Among 12 crystals of three elements, the one with a band gap of 0.454 eV, within 0.100 eV, is sought. The band gap is calculated for one candidate at a time, with revTPSS in VASP 6.6.1. Before these calculations, the structures had been relaxed with PBE. Known values of mean atomic mass are given for all candidates in the following table.

```
candidate	structure	mean atomic mass (u)
BaLiBi	P-62m	117.75
SrAgBi	P6_3/mmc	134.82
SrNbO3	cubic perovskite	45.70
Ta3Mn3Sn2	P-6m2	118.14
AlGa3O6	R3	33.21
Sc3AlN4	Pm-3m	27.23
ScInN2	R-3m	46.95
PdPt3Bi8	R-3	196.96
Si5GeN8	Pm	23.22
Si6GeSn	Cm	44.98
Si3Sn5C4	Pm	60.49
Li4SeS	R-3m	23.13
```

The choice is guided by earlier results for crystals of three elements. In these, a higher mean atomic mass mostly went with a smaller band gap.

The first choice is SrAgBi, with a result of 0.000 eV.

Too low a value is found. Next comes BaLiBi, whose mean atomic mass is lower, at 117.75 u. The result is 0.507 eV.

The crystal sought has therefore been found.